The elastic constant C11 of crystals that contain carbon and the search for a target value

This section identifies which of 13 crystals that contain carbon has an elastic constant C11 of 90.1 GPa, within 20.0 GPa. We calculated candidates one by one with PET-OMat-S in UPET.

The candidates and their formation energy, taken from earlier calculations, are given below.

| candidate | formation energy (eV/atom) |
|---|---|
| NbSiC2 (P-4m2) | 0.2040 |
| ZrMo2CN2 (P3m1) | -0.5356 |
| V3Ga2WC2 (P3m1) | -0.4195 |
| ScCrInC (P-6m2) | -0.2770 |
| GeSn2C (P6_3mc) | 0.6397 |
| MgTl2C2 (P-3m1) | 1.2550 |
| TiTaSiC (R3m) | -0.5944 |
| ZrNb3Mo2C3 (P3m1) | -0.3958 |
| Fe6GeSnC2 (P4/mmm) | 0.0018 |
| HfTa4W2C7 (R3m) | -0.4563 |
| Zr2VCN2 (P-3m1) | -1.2047 |
| Ti5C2N3 (I4/mmm) | -1.4491 |
| TiNbCN (I4_1md) | -1.0696 |

For crystals that contain carbon, earlier results show that the elastic constant C11 is mostly lower where the formation energy is higher. The search made use of this.

1. We began with Fe6GeSnC2, which gives 386.2 GPa.
2. The result exceeds the target. MgTl2C2, with its higher formation energy of 1.2550 eV/atom, gives 105.7 GPa.

This crystal meets the target of 90.1 GPa, and the search ends.